Which of 8 crystals of space group P-43m has an effective electron mass of 0.07 mₑ, within 0.01 mₑ? To answer this, the effective electron mass of one candidate after another is calculated with PBE+D3(BJ) in SIESTA 5.4.2.

The table below gives the band gap of each candidate, taken from earlier calculations.

```
candidate	band gap (eV)
Mg3Ag2S4	1.323
Mg3Ag2Se4	0.955
CaZn3O4	1.636
Zn3CdO4	0.480
MgZn3O4	1.442
Cd4S3O	0.507
Na2Cd3Te4	1.101
Mg3Ag2Te4	1.068
```

In earlier results for crystals of space group P-43m, candidates with a larger band gap have mostly had a larger effective electron mass. This is used here to narrow the choice.

For Na2Cd3Te4, the first candidate, the result is 0.11 mₑ. As the result exceeds the target, we turn to a crystal with a smaller band gap, namely Mg3Ag2Se4 (0.955 eV), which yields 0.10 mₑ. Joining the last two results with a straight line points to a band gap of about 0.517 eV. Among those still untried, Cd4S3O (0.507 eV) is nearest, and its result is 0.08 mₑ. This crystal meets the requirement, and the search is complete after three runs.